Finding the pressure at which Ni3Pt2Si3Ge2 (P3m1) reaches a target volume per atom

The aim was to find the pressure that brings the volume per atom of Ni3Pt2Si3Ge2 (P3m1) to 14.0 Å³, within a tolerance of 0.1 Å³, on the basis of r2SCAN calculations carried out in VASP 6.6.1. Runs can be carried out only at 0, 3, 6 and 12 GPa, with no intermediate settings.

The search starts at 0 GPa with a result of 15.2 Å³. With the current value too high, the choice of the next setting follows from the fact that pressure lowers the volume per atom. Accordingly, 3 GPa is calculated next and yields 14.8 Å³.

Moving in the same direction to 6 GPa, since the last step had not gone far enough, we find 14.5 Å³. The linear estimate based on the last two runs is about 11.0 GPa, and the closest setting that can be used, 12 GPa, gives 14.0 Å³. This value is within the tolerance, so the search ends after four runs.